So, for Cs2Pb2I3Cl3 (P-4m2), we're looking for the pressure where the band gap comes out at 1.54 eV, within 0.02 eV. Each run is a PBEsol calculation in Quantum ESPRESSO 7.5. One thing to keep in mind is that the structures were relaxed beforehand with a different method, PBE. Here the choice is fixed in advance: a run is possible at 0, 1.5, 3 and 6 GPa and at no other setting.

Our first run is at 1.5 GPa, and it returns 1.68 eV. Since the value is above the target and one run doesn't show the direction, we add a second run at 3 GPa, which gives 1.55 eV. Here the result is inside the tolerance, and the search is done after two runs.